We screen 9 sheets that contain bromine for an electron affinity of 4.79 eV, with a tolerance of 0.02 eV. Each calculation uses rev-vdW-DF2 in Quantum ESPRESSO and treats a single candidate.

Earlier calculations give the mean nearest-neighbour distance of each candidate, as listed below.

```json
[
  {"candidate": "Ge2PBr", "form": "single layer", "mean nearest-neighbour distance (Å)": 2.50},
  {"candidate": "MoBr2O2", "form": "single layer", "mean nearest-neighbour distance (Å)": 2.04},
  {"candidate": "Sn2AsBr", "form": "single layer", "mean nearest-neighbour distance (Å)": 2.77},
  {"candidate": "PbBr2", "form": "3 layers", "mean nearest-neighbour distance (Å)": 3.06},
  {"candidate": "PbBrF", "form": "single layer", "mean nearest-neighbour distance (Å)": 2.75},
  {"candidate": "GePbPBr", "form": "2 layers", "mean nearest-neighbour distance (Å)": 2.65},
  {"candidate": "CdBr2", "form": "parallel, Br over Br", "mean nearest-neighbour distance (Å)": 2.80},
  {"candidate": "SnPbBr4", "form": "single layer", "mean nearest-neighbour distance (Å)": 3.02},
  {"candidate": "InBr3", "form": "2 layers", "mean nearest-neighbour distance (Å)": 2.71}
]
```

In earlier results for sheets that contain bromine, a larger mean nearest-neighbour distance usually accompanies a smaller electron affinity. Candidates are chosen with this in mind. PbBr2 is calculated first. The result is 4.51 eV. This falls short of the target. The next candidate has a smaller mean nearest-neighbour distance. We choose CdBr2, with 2.80 Å, which yields 4.38 eV. CdBr2 departs from the expected trend. Its result lies further from the target. Other factors besides the mean nearest-neighbour distance must matter. Since the value is below the target, we try GePbPBr, with a smaller mean nearest-neighbour distance of 2.65 Å. This gives 4.80 eV. With this result inside the tolerance, the search identifies this crystal and stops.